Share of Ta replaced by Nb as a control of the lattice parameter b in Ta2O5 (Cmmm)

For Ta2O5 (Cmmm), we seek the share of Ta replaced by Nb giving a lattice parameter b of 13.0149 Å, with a tolerance of 0.0010 Å, from PBEsol calculations carried out in the unnamed plane-wave code. Calculations are available only at 0, 25, 50, 75 and 100 %.

The first run, at 0 %, gives 13.0081 Å.

Starting from an extreme setting, the first run fell short of the target. With one side of the range excluded, 25 % was chosen next and gave 13.0146 Å. With this, the search for 13.0149 Å is complete after two runs.